### Finding the biaxial strain in the (10-10) plane that gives ScInN2 (R-3m) a chosen minimum direct gap

This search looks for the biaxial strain in the (10-10) plane at which the minimum direct gap of ScInN2 (R-3m) equals 3.155 eV, to within 0.030 eV. All runs are done with LAK in VASP. The structures come from an earlier relaxation with PBE. A run can be set up at -2, -1, 0, +1 and +2 %, but not at any other setting.

The search starts at +1 %. The result is 2.963 eV. The result is too low, but a single run does not show the direction. The next run, at +2 %, gives 2.768 eV. A straight line through the last two points crosses the target at about 0.0 %. Of the available settings, 0 % is nearest. It gives 3.142 eV. That lies within the tolerance around the target of 3.155 eV. The search stops here.